Here we look for a crystal among 12 crystals of space group P-3m1 with a density of 9.1 g/cm³, within 0.4 g/cm³, calculating the density with PBE in the unnamed plane-wave code candidate by candidate.

Below is the mean atomic mass of each candidate, known beforehand.

```
candidate  mean atomic mass (u)
Pb3TeSe2                    151
Co2W                        101
Pd3PtSe8                     96
Pd2PtSe6                     98
Os3N2                       120
MgTl2O2                      93
Ni3Cu2                       61
TaMo2B3                      68
HfH3Cl                       43
BiSbS4                       76
Na3Cl2                       28
Ga2S5                        43
```

For crystals of space group P-3m1, earlier results point to a simple pattern: the mean atomic mass and the density tend to rise together. A higher mean atomic mass mostly means a higher density, and the choice follows from that.

The search starts with TaMo2B3, which gives 9.8 g/cm³. That is above the target. Next comes Ni3Cu2, with a lower mean atomic mass of 61 u, and it gives 8.9 g/cm³. This is the crystal that was being looked for, so the search ends here.